Here we search 13 crystals that contain hafnium for one with a maximum zone-centre phonon frequency without LO shift of 746.96 cm⁻¹, with a tolerance of 10.00 cm⁻¹. Each step is a SevenNet-l3i5 calculation in SevenNet for a single candidate. The table below gives the mean atomic mass of each candidate, which we know beforehand.

| candidate | structure | mean atomic mass (u) |
|---|---|---|
| Sr2HfPbO6 | Fm-3m | 65.69 |
| La2HfPbO6 | R-3 | 75.95 |
| HfGeO4 | R-3m | 52.52 |
| MgSc6HfO12 | C2 | 33.23 |
| HfVN2 | P4/mmm | 64.36 |
| HfTaNiSi2 | I-4m2 | 94.86 |
| LiLaHfTiO6 | F-43m | 46.82 |
| KScHf2O6 | P4/mmm | 53.70 |
| ZrHfNb2O8 | C222 | 48.63 |
| Sc2Hf2O7 | Fd-3m | 50.81 |
| Sr2ZrHfO6 | Amm2 | 54.09 |
| Sr2ZrHfO6 | Pmm2 | 54.09 |
| SrZrHfPbO6 | Pm | 66.05 |

Among crystals that contain hafnium, earlier results show that the maximum zone-centre phonon frequency without LO shift is mostly lower when the mean atomic mass is higher. This guides our choice of candidate.

First up is KScHf2O6, for which we obtain 846.25 cm⁻¹. To bring the value down toward the target, we try HfVN2, with a higher mean atomic mass of 64.36 u. The result is 406.04 cm⁻¹. Too low. The next candidate should have a lower mean atomic mass, so we take Sr2ZrHfO6 (Amm2), at 54.09 u, and get 747.24 cm⁻¹. We are now close enough to the target of 746.96 cm⁻¹, and this crystal is the one we wanted.